# The elastic constant C44 as a criterion for choosing among crystals of space group R3

There are 12 crystals of space group R3 to choose from. We look for one with an elastic constant C44 of 106 GPa, within 2 GPa, calculating one candidate at a time with LDA in VASP 6.6.1.

Earlier calculations give the formation energy of every candidate. These values are collected in the following table.

| candidate | formation energy (eV/atom) |
|---|---|
| MgZnSi2O6 | -2.885 |
| YAl3O6 | -3.545 |
| MgZnGe2O6 | -2.264 |
| AlGa2InO6 | -2.450 |
| ZnCdSn2O6 | -1.811 |
| ScAlBi2O6 | -2.615 |
| Sc2AlInO6 | -3.275 |
| ScIn3O6 | -2.414 |
| Na2TaNbO6 | -2.938 |
| Li2NbBiO6 | -2.167 |
| MgZnSn2O6 | -2.182 |
| AlIn3O6 | -2.280 |

Among crystals of space group R3, a higher formation energy has in earlier results mostly gone together with a lower elastic constant C44. The search draws on this tendency. We begin with AlGa2InO6, which gives 86 GPa. The next candidate, MgZnSi2O6, has a lower formation energy of -2.885 eV/atom, since the last result was too low. It gives 73 GPa. With MgZnSi2O6, the search moves away from the target. The formation energy clearly does not account for everything. We proceed nonetheless. Since the value is too low, the next candidate should have a lower formation energy. For YAl3O6 (-3.545 eV/atom), the result is 107 GPa. The tolerance is satisfied. The search ends with this crystal.